For a set of 13 crystals that contain zirconium, a candidate with a bulk modulus of 46 GPa, within 6 GPa, was sought. The calculations were performed with MACE 0.3.16 and MACE-MPA-0+D3(BJ), one candidate at a time.

Below, the mean nearest-neighbour distance known from earlier calculations is tabulated for each of the candidates.

| candidate | structure | mean nearest-neighbour distance (Å) |
|---|---|---|
| ZrSi2GeO8 | P2/m | 1.8280 |
| Zr3Hf3SN6O2 | Cm | 2.1645 |
| Zr3GeO8 | C2/m | 1.9956 |
| CaZrO3 | cubic perovskite | 2.2413 |
| Sr2ZrHfO6 | C2/m | 2.1700 |
| ZrHfBr8 | P2 | 2.5454 |
| ZrHfSn2S8 | C2/m | 2.5565 |
| ZrPtS4 | P-3m1 | 2.4767 |
| Zr3Hf4TiS16 | P-3m1 | 2.5130 |
| SrCaZr2O6 | Cmmm | 2.1913 |
| ZrHfN2O | Cm | 2.1172 |
| Zr3Si3N8 | P-6 | 1.8305 |
| Na2CaZrO4 | P1 | 2.2005 |

Among crystals that contain zirconium, a larger mean nearest-neighbour distance has been found in earlier results to go mostly with a lower bulk modulus, and the selection was guided accordingly.

1. The calculation for Sr2ZrHfO6, chosen as the first candidate, yielded 159 GPa.
2. A crystal with a larger mean nearest-neighbour distance was required, since the result was too high. For ZrHfBr8, with 2.5454 Å, the calculation yielded 11 GPa.
3. A straight line through the last two results put the target at a mean nearest-neighbour distance of about 2.4566 Å. Of the candidates left, ZrPtS4 came nearest, at 2.4767 Å, and gave 43 GPa.

After three runs, ZrPtS4 was identified as meeting the target of 46 GPa, with 43 GPa.